The task is to find, among 9 crystals of three elements, a crystal whose minimum direct gap is 2.90 eV. A deviation of 0.10 eV is allowed. The calculations use LAK in VASP, one crystal after another. Structure relaxation was done earlier, with r2SCAN+rVV10.

For every candidate we already know the mean atomic mass. The table gives it.

| candidate | structure | mean atomic mass (u) |
|---|---|---|
| PbBi2Te4 | R-3m | 162.22 |
| Mo2TeSe3 | P3m1 | 92.74 |
| SnPb5O8 | P-1 | 91.62 |
| AlB2N3 | Fmm2 | 15.10 |
| GaB2N3 | Fmm2 | 22.23 |
| W2TeSe3 | P3m1 | 122.03 |
| GeSb2Se4 | R3m | 90.29 |
| W3MoTe8 | Imm2 | 139.02 |
| Zn3GeO4 | R3m | 41.60 |

Among crystals of three elements, a higher mean atomic mass mostly goes with a smaller minimum direct gap. This is known from earlier results, and it guides our choice.

The first candidate is GeSb2Se4. Its minimum direct gap comes out as 0.31 eV. The value is below the target. The next candidate should have a lower mean atomic mass. We take AlB2N3, whose mean atomic mass is 15.10 u. The result is 4.39 eV. A linear estimate from the last two results gives a mean atomic mass of about 42.56 u. Among the crystals left, Zn3GeO4 is nearest, at 41.60 u. There we get 1.25 eV. The last two results define a straight line. On it, the target falls at a mean atomic mass of about 27.67 u. GaB2N3 comes closest, with 22.23 u, and gives 4.29 eV. Summary of the search. Lower bound on the mean atomic mass: 22.23 u. Upper bound: 41.60 u. Both bounds follow from the results so far and the search rule. Untried candidates in this range: none. Closest result: GaB2N3, with 4.29 eV.